Finding the biaxial strain in its plane that gives Cu2WS4 (single layer) the wanted film height

Using r2SCAN in VASP, I search for the biaxial strain in its plane at which the film height of Cu2WS4 (single layer) equals 2.56 Å, within 0.01 Å. The settings at which I am able to carry out runs are 0, +1, +2 and +4 %.

At 0 % the calculation gives 2.58 Å. Since I began at an extreme setting and the value was too high, every remaining candidate lies on one side of it. I therefore move to +1 % and obtain 2.56 Å. This result lies within the tolerance of the target value, so no further run is needed.